# Biaxial strain in the (0001) plane needed for a given maximum atomic spin moment in LaFe3Si2 (P6/mmm)

We search for the biaxial strain in the (0001) plane that brings the maximum atomic spin moment of LaFe3Si2 (P6/mmm) to 2.360 μB. The tolerance is 0.008 μB. All runs use rSCAN in VASP. The settings available for runs are -2.4, -1.2, 0, +1.2 and +2.4 %, and no others.

The search begins with a run at 0 %, which gives 2.343 μB. This lies below the target. A second run at -2.4 % should show which way to go. It yields 2.261 μB. The last change made things worse. We switch to the other side and try +1.2 %. There the value is 2.383 μB. Neither 0 % nor +1.2 % gives a result within the tolerance. Their results lie on either side of 2.360 μB. Of the two, 0 % comes closer, with 2.343 μB. A straight line through both results meets the target at about +0.5 %.